## Finding the thickness of a film with (001) faces at which CoSi (P2_13) has the desired mean nearest-neighbour distance

Calculations with PBE, run in GPAW, are used to find the thickness of a film with (001) faces that gives CoSi (P2_13) a mean nearest-neighbour distance of 2.3114 Å within 0.0010 Å. Runs may be made at 4.4, 6.6, 8.9 and 11.1 Å. No other settings are possible.

The search begins at 8.9 Å, with a result of 2.3152 Å. As the value is above the target and one run cannot show the direction, the next run is at 6.6 Å. The result is 2.3108 Å. This value meets the tolerance, and no further runs are needed.